### The band gap of SnS2 (CdI2 type) as a function of share of Sn replaced by Pt

We seek the share of Sn replaced by Pt that brings the band gap of SnS2 (CdI2 type) to 2.51 eV. The tolerance is 0.07 eV. Calculations use DD-RSH-CAM in VASP. All geometries had been optimized with r2SCAN+D3(BJ) before this work. Calculations are available only at 0, 25, 50, 75 and 100 %.

We start at 100 %. This gives 0.95 eV.

The search began at an end of the available settings. That result falls short of the target. The next candidate is 50 %, on the only side left. It yields 1.75 eV.

The last two runs suggest, by a straight line, about 3 %. The closest setting we can use is 0 %. It yields 2.68 eV.

The target lies between the results at 0 % and 50 %. The next run, at 25 %, gives 2.31 eV.

Between the neighbouring settings 0 % and 25 %, the result passes through the target of 2.51 eV. Neither setting is within the tolerance. The nearest result is 2.68 eV at 0 %. By linear interpolation, the target would be reached at about 11 %.